# Finding the shear strain between [110] and [001] that gives Ga2InSbAs2 (I-4m2) the wanted mean nearest-neighbour distance

I looked for the shear strain between [110] and [001] at which Ga2InSbAs2 (I-4m2) has a mean nearest-neighbour distance of 2.5735 Å, allowing 0.0007 Å either way, using PET-OMat-S in UPET 0.3.1. Please keep in mind that the runs are restricted to 0, +1.2, +2.4 and +3.6 %.

The calculation at 0 %, the first of the series, gave 2.5827 Å. With the extreme setting of the first run giving too high a result, every remaining candidate lay on a single side of it. Of these, +1.2 % was tried next, and the calculation returned 2.5781 Å. The last two runs, joined by a straight line, suggest about +2.4 %. At +2.4 %, the nearest setting available, the result was 2.5736 Å. As this is within the tolerance, no further runs were needed. The search took three runs in total.